Screening chlorine-doped crystals for substitution energy

To find which of 8 chlorine-doped crystals has a substitution energy of 1.6 eV within 0.2 eV, candidates are calculated singly with r2SCAN in GPAW. The table lists the change in volume per atom of each candidate from earlier calculations.

| candidate | crystal structure | defect | change in volume (%) |
|---|---|---|---|
| Zr2Sn2Se3S5 | Cm | Cl-doped, cell of 24 atoms | 1.571 |
| MoB2 | P6/mmm | Cl-doped, cell of 24 atoms | 10.110 |
| SiC | wurtzite | Cl-doped, cell of 36 atoms | 3.685 |
| Pb3TeS2 | P-3m1 | Cl-doped, cell of 24 atoms | -0.819 |
| ZnCdO2 | R3m | Cl-doped, cell of 28 atoms | 3.736 |
| Zr3TiO8 | I-42m | Cl-doped, cell of 24 atoms | 7.170 |
| Ta3NbC4 | P-6m2 | Cl-doped, cell of 32 atoms | 3.687 |
| Al2GaF9 | Cmmm | Cl-doped, cell of 24 atoms | 4.298 |

Among chlorine-doped crystals, a larger change in volume per atom has mostly gone with a higher substitution energy in earlier results. The search uses this to pick the next candidate.

For Cl-doped MoB2, the first candidate, the substitution energy comes out as 4.5 eV. Since the value is above the target, Cl-doped Zr3TiO8 is chosen for its smaller change in volume per atom of 7.170 %. Its result is 4.1 eV. Too high, so the search moves to a smaller change in volume per atom. Cl-doped ZnCdO2, with 3.736 %, gives 1.3 eV. A straight line through the last two results puts the target at a change in volume per atom of about 4.104 %. Cl-doped Al2GaF9 comes nearest among those left, at 4.298 %, and gives 3.9 eV. Closest result: Cl-doped ZnCdO2, with 1.3 eV. According to the results and the search rule, the wanted change in volume per atom lies between 3.736 % and 4.298 %. None of the untried candidates has a value there.